Among 10 elemental crystals, we look for a Young's modulus of 28.5 GPa within 4.0 GPa. Candidates are run one after another, with r2SCAN+D3(BJ) in VASP.

For each candidate, the volume per atom is known from earlier calculations:

\begin{tabular}{lr}
\hline
candidate & volume per atom (Å³) \\
\hline
Ag (fcc) & 16.892 \\
Al (hcp) & 15.673 \\
Se (R-3) & 27.283 \\
Be (hcp) & 7.698 \\
Au (fcc) & 17.265 \\
As (R-3m) & 21.588 \\
Al (P6\_3/mmc) & 15.635 \\
Te (P3\_121) & 34.185 \\
Se (P3\_121) & 27.006 \\
Al (fcc) & 15.581 \\
\hline
\end{tabular}

Earlier results show a trend for elemental crystals. A larger volume per atom usually comes with a lower Young's modulus. We choose candidates with this in mind.

We calculate Al (hcp) first and get 89.8 GPa. Too high. Next is As, whose volume per atom is larger, at 21.588 Å³. The result is 78.0 GPa. This is too high, so we pick a crystal with a larger volume per atom: Se (P3_121), at 27.006 Å³. It gives 27.5 GPa. This is the crystal we wanted. We stop here.